The aim is to find, among 14 crystals that contain tellurium, a crystal whose transverse speed of sound is 1.992 km/s to within 0.060 km/s. Candidates are calculated one after another using MACE-MPA-0 in MACE. The volume per atom of each candidate is known from earlier calculations and is listed below.

| candidate | structure | volume per atom (Å³) |
|---|---|---|
| Sr2CuTeO6 | Fm-3m | 13.01 |
| Zn2CdHg3Te6 | Cm | 34.38 |
| LiInTe2 | Fd-3m | 27.54 |
| MnGe3TeSe3 | P4/mmm | 23.04 |
| LiAuTe | Fddd | 26.80 |
| Mg2ZnHgTe4 | I-42m | 34.05 |
| Cu4SiSnTe6 | Cm | 28.12 |
| Zn4TeSeO2 | P-42m | 18.17 |
| CdCu2SiTe3Se | Cm | 27.54 |
| Ti4TeO7 | Pmm2 | 14.10 |
| MgZn2TeS2 | Imm2 | 24.30 |
| BeHg2Te3 | P3m1 | 32.01 |
| PtSn3Te8 | P-3m1 | 29.82 |
| NaLiGeTeO6 | R3 | 12.49 |

Earlier results for crystals that contain tellurium show that those with a larger volume per atom mostly have a lower transverse speed of sound. This relation guides the choice of the next candidate.

The first result, for LiAuTe, is 1.020 km/s.

Being too low, the last result points to a smaller volume per atom. Sr2CuTeO6, with 13.01 Å³, is calculated next and gives 2.771 km/s.

A linear estimate places the target at a volume per atom of about 19.15 Å³. The closest remaining choice, Zn4TeSeO2 with 18.17 Å³, returns 1.969 km/s.

This crystal therefore meets the requirement, and the search concludes after three runs.